**Finding the strain along [010] under uniaxial stress that gives Zr3Hf3N4O6 (Cm) a chosen volume per atom**

Using UPET with PET-MAD-S 1.6, we search for the strain along [010] under uniaxial stress giving Zr3Hf3N4O6 (Cm) a volume per atom of 14.22 Å³, within 0.01 Å³. Any run has to use one of 0, +1, +2 and +3 %.

The first run, at +3 %, gives 14.27 Å³. So far the result is too high. Given that stretching a crystal usually gives it more volume, +1 % is the natural next step, and it gives 14.18 Å³.

Linearly, the last two runs point to about +1.9 %. Running at +2 %, the nearest available, yields 14.22 Å³. This lies within the tolerance of the target, so the search ends after three runs.